## Which of the crystals of four elements has the wanted maximum zone-centre phonon frequency without LO shift?

Which of 13 crystals of four elements has a maximum zone-centre phonon frequency without LO shift of 1300.1 cm⁻¹, within 20.0 cm⁻¹? We calculate the maximum zone-centre phonon frequency without LO shift with PBEsol in the unnamed code, one candidate at a time. The table below collects the mean nearest-neighbour distance of the candidates, taken from earlier calculations.

<table>
<tr><th>candidate</th><th>mean nearest-neighbour distance (Å)</th></tr>
<tr><td>ZrHfTi2O8 (Cm)</td><td>1.9053</td></tr>
<tr><td>Zn5TeSe2S2 (Imm2)</td><td>2.4091</td></tr>
<tr><td>Al4Co3Ni2Ru3 (P2/m)</td><td>2.4524</td></tr>
<tr><td>VTl2CS (P-6m2)</td><td>2.4510</td></tr>
<tr><td>Al4Co2AgRu (I4/mmm)</td><td>2.4767</td></tr>
<tr><td>TaNbVC2 (R3m)</td><td>2.1282</td></tr>
<tr><td>Sc3Al2BN6 (C2/m)</td><td>1.8220</td></tr>
<tr><td>Mg2ZrHfO6 (Fm-3m)</td><td>2.1951</td></tr>
<tr><td>La2TiFeO6 (Fm-3m)</td><td>2.0957</td></tr>
<tr><td>Sc2AlIn2N5 (C2/m)</td><td>2.1722</td></tr>
<tr><td>LaAl2FeO6 (I-42m)</td><td>1.9610</td></tr>
<tr><td>HfTaNbC3 (P3m1)</td><td>2.2355</td></tr>
<tr><td>Al3Ga2InP6 (Pm)</td><td>2.3704</td></tr>
</table>

In earlier results for crystals of four elements, the mean nearest-neighbour distance and the maximum zone-centre phonon frequency without LO shift mostly move in opposite directions, so a larger mean nearest-neighbour distance points to a lower maximum zone-centre phonon frequency without LO shift. This guides the choice.

First, we calculate ZrHfTi2O8. The result is 849.2 cm⁻¹. The value lies below the target. We therefore choose a crystal with a smaller mean nearest-neighbour distance, namely Sc3Al2BN6 (1.8220 Å), which gives 1300.9 cm⁻¹. Since this is close enough to 1300.1 cm⁻¹, we have found the crystal and stop here after two runs.